This search looks for the biaxial strain in the (0001) plane that gives In6SbAs3P2 (P3m1) a density of 6.499 g/cm³, within 0.009 g/cm³. All runs use r2SCAN in VASP. Runs can only be done at the following settings: 0, +1, +2 and +3 %.

The first result, at 0 %, is 6.567 g/cm³. Given that stretching a crystal usually lowers its density, and with the last value too high, the search moves on to +2 %. That run gives 6.445 g/cm³. A straight line through the last two runs reaches the target at about +1.1 %. The nearest available setting is +1 %, which gives 6.505 g/cm³. The target of 6.499 g/cm³ is met within the tolerance, and the search ends here.

The table below collects every run from this page, in the order they were made.

```
strain (%),density (g/cm³)
0,6.567
2,6.445
1,6.505
```